**Finding the biaxial strain in the (0001) plane at which HfRe2 (P6_3/mmc) reaches a target mean nearest-neighbour distance**

The mean nearest-neighbour distance of HfRe2 (P6_3/mmc) depends on the biaxial strain in the (0001) plane. Using r2SCAN in the unnamed plane-wave code, we search for the setting that brings it to 2.7343 Å, within 0.0006 Å. Runs are available at -0.75, 0, +0.75 and +1.5 % and at no other settings.

A first calculation is made at +1.5 %. The result is 2.7364 Å.

The value obtained so far is too high. Since stretching a crystal usually moves its atoms apart, the next run uses 0 %, which gives 2.7320 Å.

From the last two runs, a linear estimate gives about +0.78 %. The next run is made at +0.75 %, the setting closest to it, with the result 2.7341 Å.

Since this is within the tolerance, the search is complete.